We searched 8 crystals of space group R3 that contain oxygen for one with a density of 5.202 g/cm³ (within 0.070 g/cm³). Candidates were calculated one after another with MACE-MPA-0 in MACE 0.3.16. We used the known mean atomic mass of the candidates, listed here.

```
candidate     mean atomic mass (u)
MgSn2PbO6                     56.5
BaSrScNbO6                    45.9
ZnIn2SnO6                     51.0
Hf2ZnCdO6                     63.1
Sc2Al3In3O12                  35.4
TiCoNiSnO6                    38.0
Ti3VO6                        29.1
NaZr2BiO6                     51.0
```

The choice followed earlier results for crystals of space group R3 that contain oxygen, in which a higher mean atomic mass was mostly accompanied by a higher density.

We started with MgSn2PbO6, which gave 7.026 g/cm³. The value was above the target. We moved to a lower mean atomic mass and took Sc2Al3In3O12 (35.4 u), which gave 5.320 g/cm³. Too high. The next candidate, Ti3VO6, had a lower mean atomic mass of 29.1 u and came out at 4.512 g/cm³. The search was closed after three runs without finding a suitable crystal. To reach 5.202 g/cm³, the mean atomic mass would have had to lie between 29.1 u and 35.4 u, going by the rule and the results obtained. The untried candidates all fell outside this range. The closest value recorded was 5.320 g/cm³, for Sc2Al3In3O12.